At what biaxial strain in the (0001) plane does the mean nearest-neighbour distance of Al2GaN3 (P3m1) come to 1.8736 Å, within 0.0010 Å? To answer this, we carried out PBEsol calculations with VASP. Runs could be performed only at -3, -2, -1 and 0 %.

The first run, at 0 %, gives 1.9005 Å. At this point the value is too high. It is known that stretching a crystal usually moves its atoms apart. Following this, we chose -1 %, which gives 1.8934 Å.

Fitting a straight line to the last two points gives an estimate of about -3.8 %. The next run is at the nearest available setting, -3 %, and gives 1.8738 Å. This is within the tolerance, so the search is complete.

Each run mentioned in the text appears in the table below, arranged in the order of calculation.

| strain (%) | mean nearest-neighbour distance (Å) |
|---|---|
| 0 | 1.9005 |
| -1 | 1.8934 |
| -3 | 1.8738 |